At which pressure does the Young's modulus of Ru (hcp) come to 534.8 GPa, within 1.0 GPa? We determine this with PBEsol in Quantum ESPRESSO. Only the settings 0, 1.5, 3 and 4.5 GPa are open to calculation.

At 4.5 GPa, the first run yields 558.9 GPa. A first result above the target at the outermost setting leaves only one direction open. The search therefore turns to 3 GPa and finds 550.9 GPa.

The last two runs, joined by a straight line, point to about 0.0 GPa. At 0 GPa, the nearest available setting, the result is 534.8 GPa. This lies within the tolerance of the target, so the search ends.